Which of these 9 crystals of space group P4/nmm that contain arsenic has a linear thermal expansion coefficient at 300 K of 20 ×10⁻⁶/K, within 1 ×10⁻⁶/K? Each candidate is calculated in turn, with PET-OMAD-S in UPET.

The table lists the shear modulus of each candidate. The values come from earlier calculations.

| candidate | shear modulus (GPa) |
|---|---|
| ScCuAs2 | 54 |
| BaZnAsF | 29 |
| NaFeAs | 31 |
| SrZnAsF | 31 |
| NaMgAs | 19 |
| Cu2As | 28 |
| TaSiAs | 95 |
| CaZnAsF | 33 |
| LiBeAs | 36 |

Earlier data on crystals of space group P4/nmm that contain arsenic help here. Those with a higher shear modulus tend to have a smaller linear thermal expansion coefficient at 300 K. So the shear modulus points to the next candidate.

First candidate: TaSiAs, giving 8 ×10⁻⁶/K.

The value falls short. The choice moves to a lower shear modulus: ScCuAs2, at 54 GPa. It gives 11 ×10⁻⁶/K.

Since the result is too low, the next candidate has a lower shear modulus. This is NaMgAs, with 19 GPa. Its result: 31 ×10⁻⁶/K.

Draw a straight line through the last two results. The target falls at a shear modulus of roughly 38 GPa. Next: LiBeAs, with 36 GPa. It gives 19 ×10⁻⁶/K.

This is the crystal that was sought.